At which pressure does the density of K2NaAsCl6 (Fm-3m) reach 2.58 g/cm³, within 0.01 g/cm³? We answer this with calculations using PET-MAD-S 1.6+D3(BJ) in UPET. The runs are limited to 0, 1, 2 and 4 GPa.

We begin with 0 GPa. This gives 2.41 g/cm³. The result so far is too low. We know that pressure raises the density. So the next run uses 2 GPa. It gives 2.58 g/cm³. The result agrees with 2.58 g/cm³ within the tolerance. The search ends after two runs.